# Selecting from crystals of space group Fm-3m by Young's modulus

Task: among 10 crystals of space group Fm-3m, identify one whose Young's modulus is 262.2 GPa to within 10.0 GPa. The Young's modulus is obtained with PBEsol calculations in GPAW, one crystal at a time. For reference, earlier calculations provide the mean nearest-neighbour distance of every candidate:

```
candidate,mean nearest-neighbour distance (Å)
Cs2TeI6,3.1930
K3Bi,3.6955
Li3Hg,2.8104
Cs3Bi,3.9792
Ba2YBiO6,2.2884
Cs2NaLaCl6,2.9449
Rb3Bi,3.8573
BaSrTi2O6,2.1345
Ba2TaAlO6,2.1457
Cs2SnBr6,2.8892
```

Earlier results for crystals of space group Fm-3m show that those with a larger mean nearest-neighbour distance mostly have a lower Young's modulus. This guides the choice.

Candidate 1 is K3Bi, with a Young's modulus of 18.1 GPa.

The value is too low. Moving to a smaller mean nearest-neighbour distance, Ba2TaAlO6 (2.1457 Å) gives 263.7 GPa.

This is the crystal we were looking for, so the search ends here.